The question here is which strain along [010] under uniaxial stress gives Hf2TiVO8 (Pmm2) a volume per atom of 12.415 Å³, within 0.006 Å³. I calculated it with PBEsol in VASP 6.6.1. Runs are possible at -1.6, -0.8, 0, +0.8 and +1.6 % and at no other settings.

At 0 % the result is 12.350 Å³. The result so far is too low. Since stretching a crystal usually gives it more volume, I moved to +1.6 %, which gives 12.419 Å³.

This meets the target of 12.415 Å³ within the tolerance, and I stopped after two runs. Interpolated between runs, 12.415 Å³ falls at roughly +1.507 %.